At which biaxial strain in the (001) plane does the density of Si3N4 (I-43d) reach 3.43 g/cm³, within 0.01 g/cm³? We answer this with PET-OMAD-S calculations in UPET 0.3.1. The choice is limited to -2, -1, 0, +1 and +2 %. A run at a setting in between is not possible.

The first run, at 0 %, gives 3.46 g/cm³. So far the result is too high. Because stretching a crystal usually lowers its density, the next setting is +2 %. It gives 3.40 g/cm³. By a straight line through the last two runs, the target lies near +1.0 %. The nearest setting is +1 %. It yields 3.43 g/cm³. It is within the tolerance. So three runs were enough to reach the target.